Density of Si2GeO6 (C222) as a function of pressure

The aim is to find the pressure for which Si2GeO6 (C222) has a density of 4.1 g/cm³, with a tolerance of 0.1 g/cm³. Each run is a calculation with r2SCAN in VASP. Results can be looked up for the settings 0, 5, 10 and 20 GPa, but not for any intermediate setting.

At 0 GPa, the first run gives 2.9 g/cm³. Given that the value is too low and that pressure raises the density, the appropriate next setting is 5 GPa. It yields 3.0 g/cm³. We are closer but not yet there, so the next run goes further, to 10 GPa, and gives 3.1 g/cm³.

The value moved toward the target, though not far enough. A run further on, at 20 GPa, gives 4.2 g/cm³. With this result the target of 4.1 g/cm³ is met, and the search ends. An interpolation between the runs suggests that exactly 4.1 g/cm³ corresponds to about 19.09 GPa.

The runs described so far are summarised below, in the order in which they were made.

```
pressure (GPa)  density (g/cm³)
0                           2.9
5                           3.0
10                          3.1
20                          4.2
```